We look for the share of Pd replaced by Au that gives Pd (fcc) a density of 12.33 g/cm³, within 0.40 g/cm³. Each run is a PET-OMAD-S calculation in UPET. Runs were possible at a fixed set of settings only. These were 0, 25, 50, 75 and 100 %.

At 75 %, the calculation gives 17.80 g/cm³. That is too high. One run does not show which way to go, so we try 50 %. It gives 16.06 g/cm³.

This is closer, but not there yet. We push on to 25 % and get 14.17 g/cm³. Fitting a straight line to the last two runs gives about 1 %. So the next run is at 0 %. It gives 12.16 g/cm³. That is within the tolerance, and the search ends.